Selecting from crystals that contain sulfur on the basis of band gap

One at a time, 13 crystals that contain sulfur are calculated with PBE+D3(BJ) in Quantum ESPRESSO until one shows a band gap of 0.57 eV, within 0.06 eV. For each candidate, earlier calculations give the formation energy shown in the table.

```
candidate             formation energy (eV/atom)
ZnS (rock salt)                          -0.6290
GeSnS4 (P2/m)                            -0.4249
ZnS3N (C2/m)                              0.0715
Zn3SeS2 (C222)                           -0.6498
Sb4S4I3Br (Pm)                           -0.5629
GaAuSeS (Cm)                             -0.1161
Ga4Au4Se7S (P3m1)                        -0.0732
CdHgSeS (R3m)                            -0.3914
Hg6SeS5 (P3m1)                           -0.1854
GaIn3Se2S2 (P3m1)                        -0.5323
Ga4Se3S (Pm)                             -0.5967
SiS2 (Ibam)                              -0.7449
Al3GaIn4Se6S2 (P3m1)                     -0.5760
```

For crystals that contain sulfur, earlier results indicate that the band gap is mostly smaller where the formation energy is higher. The search uses this as a guide. First comes GeSnS4, with a band gap of 0.82 eV. Since the result is too high, the next candidate has a higher formation energy. This is Hg6SeS5, at -0.1854 eV/atom, and it gives 0.00 eV. By a linear estimate from the last two results, the target corresponds to a formation energy of about -0.3519 eV/atom. The closest remaining candidate, CdHgSeS at -0.3914 eV/atom, gives 0.00 eV. Taken together, the results so far and the rule guiding the search place the sought crystal at a formation energy between -0.4249 eV/atom and -0.3914 eV/atom. None of the candidates not yet computed falls in that range, so the search closes after three runs without a match. The nearest value came from GeSnS4, at 0.82 eV.